**Candidates with a given effective hole mass from crystals of two elements**

For 12 crystals of two elements, the question is which one has an effective hole mass of 0.37 mₑ, give or take 0.08 mₑ. The effective hole mass of each candidate is calculated in turn with PBEsol in Quantum ESPRESSO 7.5. These calculations start from structures that had already been relaxed with PBE.

From earlier calculations, the candidates have the following values of the minimum direct gap.

| candidate | structure | minimum direct gap (eV) |
|---|---|---|
| SiC | wurtzite | 3.829 |
| BN | wurtzite | 8.138 |
| SiGe | wurtzite | 0.318 |
| Si9Ge5 | R3m | 0.751 |
| ZrO2 | fluorite | 3.657 |
| ScN | P6_3/mmc | 1.102 |
| BSb | zinc blende | 2.500 |
| Rh2O3 | R-3c | 0.779 |
| GaN | wurtzite | 1.674 |
| Ga2O3 | R-3c | 2.547 |
| HfO2 | P2_1/c | 4.112 |
| Ta2O5 | Cmmm | 2.736 |

Guided by earlier results for crystals of two elements, the search assumes that a larger minimum direct gap mostly means a larger effective hole mass.

A first calculation for Si9Ge5 yields an effective hole mass of 0.15 mₑ. Since the value is below the target, a candidate with a larger minimum direct gap is chosen: ScN, at 1.102 eV. Its result is 0.34 mₑ. The search ends here, since this crystal meets the target of 0.37 mₑ.